# Finding the pressure that gives Au5HCl4 (I4/mmm) the wanted lattice parameter c

For Au5HCl4 (I4/mmm), I'm looking for the pressure that gives a lattice parameter c of 4.13 Å ± 0.01 Å, using rVV10 in the unnamed code. The settings we could run are 0, 1.5, 3 and 4.5 GPa. Nothing in between was computed.

At 0 GPa the result is 4.07 Å. The value from the first run is too low, and that run used the end setting of the range. So the only settings worth trying are on the opposite side. With 1.5 GPa the result is 4.13 Å. That meets the target of 4.13 Å within the tolerance. The search is finished.